### Selection of a crystal with a required minimum direct gap from crystals that contain calcium

From a set of 10 crystals that contain calcium, a crystal with a minimum direct gap of 6.747 eV (tolerance 0.200 eV) is sought. The calculations are carried out with PBE0@PBE in GPAW, for one candidate at a time. The structural parameters on which these values rest were obtained in an earlier relaxation with LDA.

The following table lists the candidates together with their mean atomic mass, which is already known.

\begin{tabular}{lr}
\hline
candidate & mean atomic mass (u) \\
\hline
SrCaSn2O6 (Imm2) & 46.1 \\
Ba2CaTeO6 (I4/m) & 53.8 \\
Ca4SiIBr3 (P-43m) & 61.7 \\
CaCdSi2O6 (C2/c) & 30.5 \\
BaCaSn2O6 (P4/mmm) & 51.1 \\
CaSnO3 (cubic perovskite) & 41.4 \\
SrCaHf2O6 (Amm2) & 58.1 \\
CaZnSi2O6 (C2/c) & 25.8 \\
CaSeS (Cc) & 50.4 \\
SrCaZr2O6 (Imm2) & 40.6 \\
\hline
\end{tabular}

Among crystals that contain calcium, earlier results indicate that a higher mean atomic mass mostly goes with a smaller minimum direct gap. The choice of candidates follows this trend.

1. CaZnSi2O6 is taken as the starting candidate, and its minimum direct gap is found to be 7.390 eV.
2. With the value too high, CaCdSi2O6 is chosen next for its higher mean atomic mass of 30.5 u. The calculation returns 6.551 eV.

The search ends with CaCdSi2O6, which gives 6.551 eV and thus lies within the tolerance. In all, two runs were made.